**A target substitution energy among gallium-doped crystals**

We're looking among 12 gallium-doped crystals for one with a substitution energy of 4.479 eV, give or take 0.090 eV. Each candidate is calculated with PBEsol in VASP 6.6.1, one after the other.

We can start from what earlier calculations tell us, namely the distance to the site's neighbours of each candidate:

| candidate | crystal structure | defect | mean distance to neighbours (Å) |
|---|---|---|---|
| Cd2SeS | P3m1 | Ga-doped, cell of 32 atoms | 2.45 |
| Al2In | CdI2 type | Ga-doped, cell of 27 atoms | 3.02 |
| ZrAl3 | I4/mmm | Ga-doped, cell of 32 atoms | 2.90 |
| Si3GeO8 | Cmmm | Ga-doped, cell of 24 atoms | 1.93 |
| Al2CdSe4 | I-4 | Ga-doped, cell of 35 atoms | 2.42 |
| HfSn3O8 | P2/m | Ga-doped, cell of 24 atoms | 2.01 |
| Mg2AlIN2 | I-4m2 | Ga-doped, cell of 30 atoms | 2.00 |
| Ni2MoSi3 | R3m | Ga-doped, cell of 24 atoms | 2.38 |
| Si3Ge | Pmc2_1 | Ga-doped, cell of 32 atoms | 2.38 |
| SiSn | P3m1 | Ga-doped, cell of 24 atoms | 2.52 |
| Al2Fe3Si3 | P-1 | Ga-doped, cell of 32 atoms | 2.56 |
| AlPtMo6 | Pm-3 | Ga-doped, cell of 32 atoms | 2.76 |

We can lean on what is known for gallium-doped crystals. There, those with a larger distance to the site's neighbours have mostly shown a lower substitution energy, and this guides the choice.

1. So we try Ga-doped Al2CdSe4 first, and the substitution energy is 0.669 eV.
2. Too low. We go to a smaller distance to the site's neighbours and take Ga-doped Si3GeO8, whose distance to the site's neighbours is 1.93 Å. That gives 4.434 eV.

This is close enough to the target of 4.479 eV, so the search can stop with this crystal.